The question here is at which biaxial strain in the (11-20) plane the density of SiGe6Sn (R3m) reaches 4.93 g/cm³, within 0.01 g/cm³. I answered it with PET-OMAD-S calculations in UPET. The set of possible settings is -1, 0, +1 and +2 %, and no others can be run.

The first calculation is at 0 %. The result is 5.07 g/cm³. So far the result is too high. Since stretching a crystal usually lowers its density, the next setting should be +2 %. The run with +2 % gives 4.93 g/cm³. This is within the tolerance. The search is complete.